Among 10 crystals of space group Pm that contain nitrogen, the aim is to find one whose longitudinal speed of sound is 6.00 km/s, within 0.10 km/s. Each candidate is calculated in turn with PET-MAD-S 1.6 using UPET.

The candidates and their volume per atom, as found in earlier calculations, are as follows.

\begin{tabular}{lr}
\hline
candidate & volume per atom (Å³) \\
\hline
Al6In2As5N3 & 18.3 \\
Si4GeSnN8 & 11.7 \\
AlGaIn2N4 & 13.2 \\
Al3InAs2N2 & 17.3 \\
Si5PbN8 & 11.4 \\
HfSiGe3SnN8 & 13.3 \\
Al2Ga4In2As5N3 & 18.8 \\
Al2InSbN4 & 13.4 \\
Sc6AlIn3N10 & 11.4 \\
ZrHf5N4 & 14.0 \\
\hline
\end{tabular}

The choice is guided by a trend seen in earlier results for crystals of space group Pm that contain nitrogen: those with a larger volume per atom mostly show a lower longitudinal speed of sound. The calculation for Sc6AlIn3N10, the first candidate, gives 8.11 km/s. The result is above the target. The next candidate, Al3InAs2N2, has a larger volume per atom of 17.3 Å³ and gives 5.96 km/s. This meets the target: Al3InAs2N2 gives 5.96 km/s. In all, two runs were needed.